The aim is to find the strain along [010] under uniaxial stress at which MgZnCdHg3Te6 (P1) has a mean nearest-neighbour distance of 2.7544 Å, to within 0.0007 Å. Runs are made with r2SCAN in VASP 6.6.1. Possible runs are restricted to the settings 0, +1.2, +2.4 and +3.6 %.

The first run, at 0 %, gives 2.7490 Å. So far the result is too low. From physics we know that stretching a crystal usually moves its atoms apart. Following that, the next run is at +2.4 %, which gives 2.7563 Å.

The target lies between the results at 0 % and +2.4 %, so the next run is at +1.2 %, between them. It gives 2.7526 Å. Since +1.2 % and +2.4 % are adjacent settings and the target 2.7544 Å lies between their results, the search cannot go further. Neither result is within the tolerance. The closer is +1.2 %, giving 2.7526 Å. A linear estimate between the two places the target at roughly +1.8 %.